## Identifying a crystal with a specified maximum zone-centre phonon frequency without LO shift among crystals of space group R-3m

Among 12 crystals of space group R-3m, one with a maximum zone-centre phonon frequency without LO shift of 2234 cm⁻¹ within 80 cm⁻¹ is sought. Each candidate is calculated separately using SevenNet-l3i5+D3(BJ) in SevenNet 0.13.0.

From earlier calculations, the mean nearest-neighbour distance of each candidate is known. The values are given in the following table.

```
candidate   mean nearest-neighbour distance (Å)
Mg4ZnO5                                   2.104
KN3                                       1.607
LiBiO2                                    2.351
Li3AgCl4                                  2.560
SrZn3O4                                   2.224
Nb2Mo2O11                                 1.831
Sc3Zn2AlO8                                1.995
Bi8Se9                                    2.926
CsNaI2O8                                  1.955
RbN3                                      1.639
K2BrCl                                    3.181
NaVO2                                     2.140
```

Among crystals of space group R-3m, a larger mean nearest-neighbour distance has mostly gone together with a lower maximum zone-centre phonon frequency without LO shift in earlier results, and the choice was made accordingly. The first calculation is for Bi8Se9 and gives 172 cm⁻¹. The result is too low, so a crystal with a smaller mean nearest-neighbour distance is chosen next: KN3, with 1.607 Å. It gives 2183 cm⁻¹. This is the crystal being searched for, and the search ends after two runs.